Among 10 crystals that contain oxygen, we seek a crystal whose maximum instantaneous d-shell moment equals 2.913 μB to within 0.090 μB. Candidates are calculated one after the other with PBEsol+DMFT, using w2dynamics. All calculations use structures relaxed beforehand with PBEsol. The calculations assume a paramagnet at 600 K.

The maximum lasting d-shell moment of each candidate is known from earlier calculations and is listed in the following table.

\begin{tabular}{lr}
\hline
candidate & max. lasting moment of a d shell (μB) \\
\hline
Fe2N2O7 (C2/m) & 4.782 \\
TiCrO3 (R3c) & 2.211 \\
VSnO2 (R-3m) & 1.939 \\
Ba2CoAg2Se2O2 (I4/mmm) & 2.684 \\
La2MnNiO6 (R-3) & 2.963 \\
Fe2As2O7 (C2/m) & 3.838 \\
NdCuO3 (cubic perovskite) & 0.096 \\
Fe2Sb2O7 (C2/m) & 3.857 \\
Fe2P2O7 (C2/m) & 3.868 \\
TiVO4 (Pmn2\_1) & 0.772 \\
\hline
\end{tabular}

The selection relies on a trend found earlier for crystals that contain oxygen: a larger maximum lasting d-shell moment mostly accompanies a larger maximum instantaneous d-shell moment.

Starting with Fe2Sb2O7, one obtains 3.885 μB.

Too high a result calls for a smaller maximum lasting d-shell moment. The candidate La2MnNiO6, at 2.963 μB, gives 3.149 μB.

The last two results, connected by a straight line, point to a maximum lasting d-shell moment of about 2.676 μB. The next candidate is therefore Ba2CoAg2Se2O2, whose maximum lasting d-shell moment of 2.684 μB is closest. Its result is 2.739 μB.

For the target of 2.913 μB, the required maximum lasting d-shell moment lies between 2.684 μB and 2.963 μB, as follows from the results collected and the rule applied in the search. No untried candidate has a maximum lasting d-shell moment within these bounds, so the search closes with no match. The closest result was that of Ba2CoAg2Se2O2, 2.739 μB.